## Matching a prescribed minimum direct gap within crystals of two elements

This section identifies which of 11 crystals of two elements has a minimum direct gap of 1.13 eV, within 0.20 eV. The minimum direct gap is calculated for one candidate at a time with HSE06 in VASP. Before these calculations, the structures had been relaxed using LDA.

The candidates and their previously known mean atomic mass are as follows.

```
candidate,structure,mean atomic mass (u)
SnC,wurtzite,65
Na2Se,antifluorite,42
PtAs2,C2/c,115
SiGe2,Pmn2_1,58
SiGe,zinc blende,50
SiC,zinc blende,20
GeO2,P3_121,35
SnO2,rutile,50
ZnO,P4_2/mnm,41
GeS2,P3_221,46
SnO2,Fd-3m,50
```

Earlier results for crystals of two elements show that those with a higher mean atomic mass mostly have a smaller minimum direct gap. This trend guides the choice of candidates.

SnC is taken first and gives 1.99 eV. The value lies above the target. The search therefore moves to PtAs2, with a higher mean atomic mass of 115 u, and obtains 1.09 eV. The result matches the target of 1.13 eV within the tolerance, so this is the crystal that was looked for.